At which pressure does the mean nearest-neighbour distance of NaMnF4 (Cmmm) reach 1.870 Å, within 0.004 Å? I answer this with PBEsol calculations in VASP 6.6.1. Available settings: 0, 5, 10, 15 and 20 GPa. Calculations at other settings are not possible.

My first run is at 0 GPa. It gives 1.955 Å. My current result is too high, and pressure usually brings the atoms closer together. I therefore chose 10 GPa and obtained 1.906 Å.

A straight line through the last two runs reaches the target at about 17.3 GPa. The nearest available setting is 15 GPa, which gives 1.887 Å. Drawing a straight line through the last two results puts the target near 19.5 GPa. At 20 GPa, the nearest setting, I obtain 1.872 Å. The value is close enough to 1.870 Å, so I end the search after four runs.